Biaxial strain in the (0001) plane as a control on the minimum direct gap of MgSiN2 (R3m)

The aim here is to find the biaxial strain in the (0001) plane at which MgSiN2 (R3m) attains a minimum direct gap of 2.466 eV, to within 0.030 eV. The minimum direct gap is computed with HSE06@PBE in GPAW. Before these calculations, the crystal structures had been relaxed with PBE. It should be kept in mind that the calculations were restricted to -3, -1.5, 0, +1.5 and +3 %.

At 0 %, the initial run returns 2.847 eV. The value lies above the target. Since one run alone cannot show the direction, we try +3 % next and obtain 2.462 eV. That result is close enough to the target, so no further runs are needed. In total the search took two runs. An interpolation between the runs places the exact value of 2.466 eV near +2.97 %.